For PtRh2Mo (Pmm2), we seek the strain along [010] under uniaxial stress that yields a volume per atom of 14.593 Å³ to within 0.007 Å³, by means of r2SCAN calculations in VASP. No settings other than 0, +0.75, +1.5 and +2.25 % were included in the calculations.

Starting at +0.75 %, we obtain 14.552 Å³. The result to date is too low. It is established that stretching a crystal usually gives it more volume, so the search continues with +1.5 %, for which a value of 14.595 Å³ is obtained. The target of 14.593 Å³ is reached at +1.5 %, where the value is 14.595 Å³. In total, two runs were needed.